Take YInN2 (P4/nmm). Which biaxial strain in the (001) plane gives it a density of 7.084 g/cm³, to within 0.010 g/cm³? We'll find out by running MACE-MPA-0+D3(BJ) in MACE. We can't pick any setting we like. We can run at -0.75, 0, +0.75 and +1.5 %, and only there.

First run: 0 %. Result: 7.016 g/cm³.
Our value is too low. Because stretching a crystal usually lowers its density, the next step is -0.75 %. It gives 7.087 g/cm³.
That is within the tolerance. We stop here.
For exactly 7.084 g/cm³, interpolation between the runs gives about -0.718 %.